### Searching crystals of space group I-4m2 that contain phosphorus for a given elastic constant C44

The target is an elastic constant C44 of 37.9 GPa, with a tolerance of 0.8 GPa, among 10 crystals of space group I-4m2 that contain phosphorus. Each candidate is calculated separately with MACE-MPA-0 in MACE 0.3.16.

The table lists the formation energy for each candidate, as obtained in earlier calculations.

| candidate | formation energy (eV/atom) |
|---|---|
| Al4GaAs3P2 | −0.50 |
| Ga2CuPS2 | −0.52 |
| LuCoCuP2 | −0.77 |
| Ga2InB2P5 | −0.12 |
| Ga3AsP2 | −0.40 |
| GaIn2As2P | −0.27 |
| Al5SbAs2P2 | −0.45 |
| In3AsP2 | −0.24 |
| Al3AsP2 | −0.58 |
| GaIn2AsP2 | −0.27 |

For crystals of space group I-4m2 that contain phosphorus, earlier results link a higher formation energy to a lower elastic constant C44 in most cases. This is used to pick the next candidate.

1. For Al3AsP2, the first candidate, the result is 58.0 GPa.
2. To bring the value down, the next candidate has a higher formation energy: In3AsP2 (−0.24 eV/atom). The result is 35.6 GPa.
3. Since the value falls short, a candidate with a lower formation energy comes next. That is GaIn2As2P (−0.27 eV/atom), which gives 38.4 GPa.

That result is within the tolerance of the target, so this is the crystal the search was after.